Target: volume per atom of 12.09 Å³ for Ga3Co2Ir (P4/mmm), within 0.02 Å³. Setting to vary: pressure. Calculations with PBEsol in VASP. We can compute at 0, 3, 6 and 9 GPa and at no other settings.

Initial setting 0 GPa. Got 12.26 Å³.

Value too high at this point. Pressure lowers the volume per atom, so we try 3 GPa next. The run gives 12.10 Å³. That is within the tolerance. We stop here.